### Thickness of a hydrogen-capped film with (110) faces required for a given band gap of SiC (zinc blende)

The task is to determine the thickness of a hydrogen-capped film with (110) faces at which the band gap of SiC (zinc blende) reaches 1.70 eV, within 0.05 eV. This is addressed by calculations with PBE in GPAW. Calculations are available only at the following settings: 4.7, 7.8, 10.9 and 14 Å.

The first run, at 4.7 Å, gives 2.72 eV. With the first run at the limit of the range giving too high a value, the remaining settings all lie on one side of it. Of these, 10.9 Å is taken next. The result is 1.81 eV. As the last step was in the right direction but too small, the setting is advanced to 14 Å. The result is 1.67 eV. This satisfies the tolerance, and the search is concluded.